For BN (P6_3/mmc), we searched for the pressure yielding a minimum direct gap of 3.18 eV within 0.02 eV, with each run calculated at the rev-vdW-DF2 level in VASP 6.6.1. Runs can be carried out only at 0, 1.5, 3 and 4.5 GPa, with no intermediate settings.

The search starts at 0 GPa with a result of 3.52 eV. With the first run placed at one end of the range of settings and its result too high, all remaining candidates lie on a single side. Among them, 3 GPa comes next, and it gives 3.23 eV. The value approaches the target but does not yet reach it. Going further, to 4.5 GPa, gives 3.12 eV. Although the target of 3.18 eV falls between the results for 3 GPa and 4.5 GPa, which are neighbours among the available settings, neither lies within the tolerance. We therefore report 3 GPa as the closest setting, with 3.23 eV. A straight line through the two results crosses the target at about 3.7 GPa.

Each of the runs mentioned above appears in the table below, which preserves the order of execution.

```
pressure (GPa),minimum direct gap (eV)
0,3.52
3,3.23
4.5,3.12
```